Using LDA in GPAW, we searched among 14 crystals of 5 elements for one whose band gap is 0.84 eV, allowing a deviation of 0.20 eV, and calculated the candidates one by one. We took the crystal structures as relaxed earlier with PBEsol.

The following table lists the candidates together with their mean atomic mass, known in advance.

```
candidate      structure  mean atomic mass (u)
Y6AlGaCd2S14          P3                    54
Cs2Mg2I3BrCl2         Pm                    85
In12BiSb4AsP6         Cm                    97
TiTaCo2Rh2Ru2       Pmmm                    94
CsRbNaYCl6         F-43m                    54
AlGaIn2Sn8P4       P-6m2                    87
Ni2PtRuSi2Ge2         P1                    77
Ti2TaNbV4Si8        Amm2                    50
AlGaIn2AsP3           Cm                    62
TiSiGe2N4O2           P1                    31
ZnCdGePbO6            R3                    55
ZrHfSiGeO8           I-4                    42
CsKInAgCl6         F-43m                    61
Ba4HfSnPb2O12     I4/mmm                    73
```

Earlier results for crystals of 5 elements show that those with a higher mean atomic mass mostly have a smaller band gap, and this was used to guide the choice of candidates.

For CsRbNaYCl6, the first candidate, the band gap turned out to be 4.91 eV. Since the value lay above the target, the next candidate was In12BiSb4AsP6, which has a higher mean atomic mass of 97 u, and its calculation returned 0.00 eV. Following a straight line through the previous two results, we looked for a mean atomic mass near 90 u. The best match left was AlGaIn2Sn8P4, with 87 u, and it gave 0.00 eV. The result was too low. We therefore chose a candidate with a lower mean atomic mass, Ni2PtRuSi2Ge2 with 77 u, and obtained 0.00 eV. As that fell short of the target, Ba4HfSnPb2O12 followed, a crystal with a lower mean atomic mass (73 u), and it gave 0.58 eV. With the value below the target, we moved to AlGaIn2AsP3, whose mean atomic mass of 62 u is lower, and found 0.89 eV. That matches the target of 0.84 eV, and the search was complete.